## Progress on finding the biaxial strain in the (0001) plane that gives InN (wurtzite) the wanted volume per atom

Our aim was to locate the biaxial strain in the (0001) plane at which InN (wurtzite) has a volume per atom of 15.59 Å³, allowing a deviation of 0.03 Å³, and we did this through a series of PBEsol calculations in GPAW 26.7.0. Our runs are restricted to 0, +1, +2 and +3 %, which means any answer must come from among these points.

At 0 %, the first calculation returned 15.41 Å³.

The value obtained so far was too low, and since stretching a crystal usually gives it more volume, the search moved to +2 %, which gave 15.77 Å³.

The last two runs, joined by a straight line, point to about +1.0 %. At +1 %, the nearest setting we could use, the calculation gave 15.59 Å³.

Since this is within the tolerance, the search was complete.